## A crystal with the wanted band gap among crystals of three elements

Which of these 10 crystals of three elements has a band gap of 4.2 eV, within 0.2 eV? I calculated the band gap one candidate at a time with mBJ in VASP. Before these calculations, the structures had been relaxed with r2SCAN.

Each candidate's mean atomic mass is already available. The list:

```
candidate,mean atomic mass (u)
Mg2SeS (R3m),39.91
InTlS2 (I4/mcm),95.83
Y2H2C (I-4m2),38.37
Ba3SiO (Pm-3m),91.21
MgZnO2 (I-42d),30.42
CaZrO3 (Cm),35.86
Ga2InN3 (Imm2),49.38
Al3GaSe6 (Cm),62.45
Cd5SeS4 (Imm2),76.93
BiVO4 (Cmmm),53.99
```

Earlier results for crystals of three elements show that those with a higher mean atomic mass mostly have a smaller band gap. That guides which candidate to try.

I started with Al3GaSe6, which gives a band gap of 1.7 eV.

The result is below the target, so the next candidate should have a lower mean atomic mass. CaZrO3 has 35.86 u and comes out at 4.2 eV.

This result fits, so this crystal is the answer and the search ends.